**Which pressure gives Se (diamond) the wanted shortest interatomic distance**

I search for the pressure at which the shortest interatomic distance of Se (diamond) comes to 2.681 Å, accepting a deviation of 0.003 Å. Each run is a PBEsol calculation in the unnamed plane-wave code. For the calculations, I am limited to -2, -1, 0, 0.3, 0.7, 1.5, 3, 5, 7.5 and 10 GPa.

I start at 1.5 GPa, which gives 2.666 Å.

With the value too low, I use the fact that pressure usually brings the atoms closer together and pick 0.7 GPa next. This gives 2.681 Å.

This satisfies the tolerance, so no further run is needed.